Using MEAM in LAMMPS, I look for the share of Cr replaced by Fe at which Cr (bcc) reaches a mean nearest-neighbour distance of 2.491 Å, within 0.001 Å. Available settings: 0, 25, 50, 75 and 100 %. Calculations at other settings are not possible.

At 100 %, the result is 2.480 Å. My first run used the setting at one end of the range, and its result came out too low. That leaves only settings on one side, so I ran 50 % next, which gives 2.487 Å. Drawing a straight line through the last two results puts the target near 21 %. At 25 %, the nearest setting, I obtain 2.491 Å. The value is close enough to 2.491 Å, so I end the search after three runs.

The table below lists every run described above, in the order I made them.

```
share replaced (%),mean nearest-neighbour distance (Å)
100,2.480
50,2.487
25,2.491
```